Search for a specified volume per atom among crystals of two elements

The task is to identify which of 13 crystals of two elements has a volume per atom of 9.2 Å³, within 0.9 Å³. The volume per atom is calculated for one candidate at a time with SVWN5 in the unnamed plane-wave code. The table below lists the known mean atomic mass for each candidate.

| candidate | mean atomic mass (u) |
|---|---|
| SnTe (rock salt) | 123.2 |
| HfO2 (Pca2_1) | 70.2 |
| PbTe (rock salt) | 167.4 |
| TlI (CsCl type) | 165.6 |
| SnO2 (rutile) | 50.2 |
| CdS (zinc blende) | 72.2 |
| KF (rock salt) | 29.0 |
| HfB2 (P6/mmm) | 66.7 |
| HgTe (zinc blende) | 164.1 |
| BAs (zinc blende) | 42.9 |
| TiO2 (I4_1/amd) | 26.6 |
| AlN (zinc blende) | 20.5 |
| BN (wurtzite) | 12.4 |

For crystals of two elements, earlier results indicate that the volume per atom is mostly larger where the mean atomic mass is higher. This trend is used to select the next candidate. For HfO2, the first candidate, the calculated volume per atom is 10.7 Å³. The result lies above the target, so HfB2 is taken next because of its lower mean atomic mass of 66.7 u. It gives 9.5 Å³. This crystal meets the target of 9.2 Å³ within the tolerance and is the one sought.